We look for a mean nearest-neighbour distance of 2.5720 Å, within 0.0080 Å, among 12 crystals that contain arsenic. Each candidate gets its own PBE+D3 calculation in SIESTA.

The table lists the mean atomic mass of each candidate, which is already known:

```
candidate     structure  mean atomic mass (u)
Al3InAs2P2          R3m                    51
Ga4SbAsP2            Cm                    67
Ga2In3Sb3As2        R3m                   100
Al2AsP              R3m                    40
Al3SbAsP           Imm2                    51
AlGa4As5            I-4                    68
Ga4AsP3           P-43m                    56
In5As3P2            R3m                    86
Ga3SbAs2          I-4m2                    80
Ga3AlAs4           P3m1                    67
MgZnAsF           P-6m2                    46
AlIn2As3           P3m1                    80
```

Among crystals that contain arsenic, those with a higher mean atomic mass mostly have a larger mean nearest-neighbour distance. We use this trend to choose the next candidate. For the first candidate, Ga4AsP3, the mean nearest-neighbour distance is 2.4012 Å. This is too low. The next candidate should have a higher mean atomic mass. In5As3P2, at 86 u, gives 2.6113 Å. Above target. We move to a lower mean atomic mass and calculate AlIn2As3, at 80 u. This gives 2.5686 Å. This crystal is the one we were looking for. The search ends after three runs.